# Finding the biaxial strain in the (001) plane at which MgSnO2 (Imma) reaches a target band gap

We sought the biaxial strain in the (001) plane at which the band gap of MgSnO2 (Imma) reaches 1.38 eV, within 0.01 eV, using vdW-DF-C09 calculations in SIESTA 5.4.2. Only the settings 0, +1, +2 and +3 % are accessible in the present set of runs.

At 0 %, the initial calculation yields 1.58 eV. +2 % was tried next, because the first run, made at the end of the range of settings, gave a value that was too high and left candidates on one side only. It gave 1.48 eV.

Moving further in the same direction, to +3 %, yields 1.38 eV. Since this result is within the tolerance, no further runs were needed. In total, the search took three runs.

Below, each run discussed in this section is listed in the sequence in which it was made.

| strain (%) | band gap (eV) |
|---|---|
| 0 | 1.58 |
| 2 | 1.48 |
| 3 | 1.38 |